**Selecting from crystals that contain magnesium by density**

The task is to find, among 14 crystals that contain magnesium, one whose density is 4.856 g/cm³ within 0.100 g/cm³. Calculations use PBE+D3(BJ) in the unnamed code, one crystal at a time. The candidates and their known mean atomic masses:

```
candidate             mean atomic mass (u)
MgI2 (CdI2 type)                        93
MgH2 (CdI2 type)                         9
MgS (wurtzite)                          28
MgO (rock salt)                         20
MgF2 (rutile)                           21
Mg2C (CdI2 type)                        20
MgH2 (P4_2/mnm)                          9
Mg3Sb2 (P-3m1)                          63
MgSb (rock salt)                        73
MgS (rock salt)                         28
Mg2Si (antifluorite)                    26
BaMgPF (P4/nmm)                         53
Mg2C3 (C2/m)                            17
MgSe (rock salt)                        52
```

Among crystals that contain magnesium, a higher mean atomic mass has mostly gone with a higher density in earlier results, and the choice follows this. The first candidate is MgSe. Its density comes out at 4.298 g/cm³. Too low, so next is Mg3Sb2, with its higher mean atomic mass (63 u). It comes out at 4.155 g/cm³. The rule of thumb fails for Mg3Sb2, whose result moved off target. Since mean atomic mass is not all that counts, more candidates follow. To bring the value up, MgSb follows, whose mean atomic mass of 73 u is higher. Result: 4.866 g/cm³. The match to 4.856 g/cm³ identifies this crystal as the one sought. Three runs were made in all.